The question for this entry: at which biaxial strain in the (100) plane does the mean nearest-neighbour distance of Sc2GeTe3Se (Imm2) reach 2.7724 Å, within 0.0010 Å? We answer it with MACE-MPA-0 calculations in MACE 0.3.16. Only 0, +1.5, +3 and +4.5 % are available as settings for a run.

Our first setting is 0 %. It gives 2.7779 Å. With the first run at an end of the range and its value too high, there is just one side left to search. Next in line is +3 %, giving 2.7629 Å. Fitting a straight line to the last two runs gives an estimate of about +1.1 %. We take +1.5 %, as close as we can get, and obtain 2.7722 Å. That is close enough to 2.7724 Å to count, so the search ends after three runs.